Using UPET with PET-MAD-S 1.6, the search determines the strain along [001] under uniaxial stress at which the volume per atom of K2O (antifluorite) equals 21.263 Å³, within a tolerance of 0.030 Å³. The available settings are -1.6, -0.8, 0, +0.8 and +1.6 %, and runs at any other setting are not possible.

Starting at 0 %, the workflow obtains 21.492 Å³. The value obtained so far is too high. Because stretching a crystal usually gives it more volume, the search moves to -1.6 %, which gives 21.244 Å³. This result lies within the tolerance around the target of 21.263 Å³, so the search stops here after two runs.